Finding the pressure that gives LiAgSe3C (Cc) a chosen band gap

We seek the pressure at which LiAgSe3C (Cc) has a band gap of 0.62 eV, to within 0.01 eV, and we use PBEsol in VASP to find it. The calculations cover only the settings 0, 1.5, 3 and 6 GPa.

At 0 GPa, the starting point, the calculation yields 0.74 eV.

An extreme setting starts the search, and its result exceeds the target. This leaves candidates on one side only. Among them, 3 GPa comes next and gives 0.67 eV.

A straight line through the two latest runs meets the target near 5.1 GPa. The closest setting on offer is 6 GPa. It returns 0.63 eV.

This meets the target 0.62 eV within the tolerance and ends the search after three runs.